The aim is to find the biaxial strain in the (001) plane that brings the minimum direct gap of SnO (Pmn2_1) to 1.97 eV with a tolerance of 0.02 eV. Calculations are carried out at the LDA level in Elk. Structural relaxation was carried out beforehand at the r2SCAN+rVV10 level. The search is restricted to the discrete settings -2, -1, 0, +1 and +2 %.

A first run is performed at 0 % and gives 2.06 eV. The value so far is above the target. To establish the direction of change, a second run is made at -1 %, returning 1.97 eV. The result agrees with 1.97 eV to within the tolerance, so the search ends here, after two runs in total.